# Matching a set density among crystals of space group C2/m

The task is to find, among 12 crystals of space group C2/m, one whose density is 5.1 g/cm³ within 0.2 g/cm³. Calculations use PBE+D3(BJ) in the unnamed code, one crystal at a time.

Each candidate's mean atomic mass is known beforehand, as listed below.

```
candidate    mean atomic mass (u)
HfVS4                        59.6
HfPt3Se8                    116.3
HfPt3Te8                    148.7
HfPt3S8                      85.0
HfSnSeS3                     78.7
MgCdI4                      107.4
Li2Nb4O11                    33.0
ReMoS4                       68.4
Bi2Sb4Te9                   136.9
Sb4As3Br3                    95.2
InSbTe3                     123.9
Ti2Cd2P3Cl3                  52.0
```

Earlier results show a pattern for crystals of space group C2/m. Those with a higher mean atomic mass mostly also have a higher density, which guides the next pick.

1. First: HfPt3Se8, with a density of 8.8 g/cm³.
2. That is too high, so a crystal with a lower mean atomic mass is next: Ti2Cd2P3Cl3, at 52.0 u. It gives 4.2 g/cm³.
3. On a straight line through the last two points, the target lies near a mean atomic mass of 64.6 u. ReMoS4 (68.4 u) is nearest and yields 6.7 g/cm³.
4. Joining the last two results by a straight line points to a mean atomic mass of about 57.9 u. Among the rest, HfVS4, at 59.6 u, is closest. Its result is 5.2 g/cm³.

This is the crystal that was sought, and the search ends.